We're looking through 14 crystals of space group I4mm for a mean nearest-neighbour distance of 2.53 Å, with a tolerance of 0.03 Å. The mean nearest-neighbour distance of each candidate is calculated with PBEsol in GPAW as we go. The table gives the mean atomic mass for all the candidates, known beforehand.

```
candidate	mean atomic mass (u)
NbWO5	51.0
TaNb2CN2	67.8
TaSbSe5	99.7
KNaMgF4	23.2
NiMoGe	75.8
TaSbS5	66.1
FeCoNi	57.8
CaMgSnO4	35.3
TaSbO5	54.7
ZrHfAl6	54.0
HfTiCrN3	53.4
MnCoNi	57.5
HfMoGe	115.7
SrRhGe3	81.7
```

Because earlier results for crystals of space group I4mm show a higher mean atomic mass mostly paired with a larger mean nearest-neighbour distance, the mean atomic mass guides which candidate to try.

Starting with HfTiCrN3, we get a mean nearest-neighbour distance of 2.04 Å.

This undershoots. The search turns to SrRhGe3, whose mean atomic mass is higher at 81.7 u. The result is 2.60 Å.

Drawing a straight line through these two points, the target falls near a mean atomic mass of 78.2 u. Closest among the remaining crystals is NiMoGe (75.8 u), which gives 2.49 Å.

So this is where the search ends up after three runs. From the results so far and the rule we used to steer it, the crystal we want should have a mean atomic mass between 75.8 u and 81.7 u, with 2.53 Å as the goal. None of the candidates we haven't tried yet falls inside that range. The closest result was for NiMoGe, at 2.49 Å.